At which pressure does the electronic permittivity of SiS2 (P3_221) come to 5.483, within 0.030? We answer this with calculations using r2SCAN in the unnamed plane-wave code. The settings available for the runs were 0, 1.5, 3 and 4.5 GPa, and no others.

We start at 3 GPa, which gives 5.718. That is too high, and one run does not tell us which way to go, so a second run follows at 0 GPa. It gives 5.389. A straight line through the last two runs reaches the target at about 0.9 GPa. The nearest available setting is 1.5 GPa, which gives 5.556. The search ends without a match. The target of 5.483 falls between the results for the neighbouring settings 0 GPa and 1.5 GPa, but both miss it by more than the tolerance. Of the two, 1.5 GPa comes closest with 5.556, and a straight line between them meets the target at about 0.8 GPa.